**Searching crystals that contain barium for a given formation energy**

Among 12 crystals that contain barium, the search looks for one with a formation energy of -2.42 eV/atom (within 0.07 eV/atom). Each candidate is calculated separately with r2SCAN in VASP.

Listed below is the mean nearest-neighbour distance for each candidate, known from calculations carried out earlier.

\begin{tabular}{lr}
\hline
candidate & mean nearest-neighbour distance (Å) \\
\hline
BaCuO2 (Pmma) & 2.1260 \\
Ba3ZrTi2O9 (P4/mmm) & 2.1706 \\
Ba3ZrTi2Se9 (P4mm) & 2.7073 \\
Ba4Ti3SnS12 (I4mm) & 2.5380 \\
BaSrRu2O6 (Imm2) & 2.1177 \\
BaNaZrBiO6 (F-43m) & 2.2527 \\
BaTiF6 (P2/m) & 2.0851 \\
BaMn3O4 (Cmmm) & 2.0686 \\
Ba2YInSe5 (Cmc2\_1) & 2.8124 \\
BaCaAsI (Pmm2) & 2.9885 \\
Ba3Nb2O8 (R-3m) & 2.0300 \\
Ba2Zr4SnPbO12 (Amm2) & 2.1632 \\
\hline
\end{tabular}

Among crystals that contain barium, earlier results suggest that a larger mean nearest-neighbour distance mostly goes with a higher formation energy. The search uses this to choose the next candidate.

1. Ba4Ti3SnS12 is calculated first, with a result of -1.71 eV/atom.
2. To bring the result down, the search picks a crystal with a smaller mean nearest-neighbour distance: BaNaZrBiO6 (2.2527 Å). It gives -2.44 eV/atom.

This is the crystal that was looked for, found after two runs.